**Target band gap for InGe2SbS5 (single layer) and the biaxial strain in its plane that yields it**

Target: a band gap of 0.937 eV for InGe2SbS5 (single layer), within 0.005 eV. The biaxial strain in its plane is varied. Runs use r2SCAN in GPAW 26.7.0. Runs are available only at 0, +1.2, +2.4 and +3.6 %.

Run 1 at 0 % gives 0.957 eV. The first run used the setting at the end of the range, and its value was too high. Only settings on one side remain. The next run uses +1.2 % and gives 0.948 eV. A straight line through the two latest runs meets the target at about +2.7 %. At +2.4 %, the nearest setting, the run gives 0.936 eV. That is close enough to 0.937 eV. Search done after three runs.